Sought is the share of Se replaced by S at which ZrHfSe4 (single layer) has a band gap of 0.539 eV, within 0.030 eV. Calculations with BLYP in VASP 6.6.1 are used. The crystal structures were relaxed with PBE before these calculations. Only 0, 37.5, 62.5, 75 and 100 % are supported as settings for new runs.

Starting at 62.5 %, the result is 0.808 eV. The value is too high. To find which way to go, a run at 75 % is made, giving 0.909 eV.

The linear estimate based on the last two runs is 29 %. Taking the nearest available setting, 37.5 %, yields 0.695 eV. A straight line through the last two runs reaches the target at about 10 %. The nearest available setting is 0 %, which gives 0.558 eV. This result lies within the tolerance of the target value, so no further runs were made.